Adjusting the biaxial strain in the (111) plane to reach a target density in BeO (zinc blende)

The task was to determine the biaxial strain in the (111) plane that brings the density of BeO (zinc blende) to 2.925 g/cm³ within 0.008 g/cm³. I used PBE in Quantum ESPRESSO for this. Please keep in mind that the runs are restricted to -1.6, -0.8, 0, +0.8 and +1.6 %.

A first run at 0 % gave a value of 2.960 g/cm³. With the result too high, I relied on the fact that stretching a crystal usually lowers its density. That points towards +0.8 %, which gave 2.920 g/cm³.

With this result the target is met within the tolerance, after two runs. An interpolation between the runs puts the setting for exactly 2.925 g/cm³ at about +0.700 %.